Among 9 crystals of space group P-6m2, the aim is to find a crystal with a density of 11.59 g/cm³, within 0.20 g/cm³. The calculations use AM05 in SIESTA 5.4.2 and treat one candidate at a time.

The candidates are listed below together with their known mean atomic masses.

```
candidate  mean atomic mass (u)
In4SeSO4                  63.43
TaMoN2                    76.23
Au3Sn                    177.41
Cu2TeSe                   83.42
VMoN2                     43.73
NbMoN2                    54.22
TaInSe2                  113.43
Li6AsP                    18.44
VGeH                      41.53
```

Among crystals of space group P-6m2, a higher mean atomic mass has mostly gone with a higher density in earlier results, and the search uses this as a guide.

1. The first candidate is In4SeSO4, and its density comes out as 6.76 g/cm³.
2. The result is too low. Turning to a higher mean atomic mass, the next candidate is Cu2TeSe (83.42 u), which gives 7.45 g/cm³.
3. With the value too low, a candidate with a higher mean atomic mass follows. TaInSe2, whose mean atomic mass is 113.43 u, gives 8.05 g/cm³.
4. This is below the target, and Au3Sn is chosen next for its higher mean atomic mass of 177.41 u. It yields 15.48 g/cm³.

Taken together, the results so far and the rule that guided the search place the mean atomic mass of the wanted crystal between 113.43 u and 177.41 u. None of the candidates still untried falls within that interval, so the search ends here after four runs. The closest result was that of TaInSe2, at 8.05 g/cm³.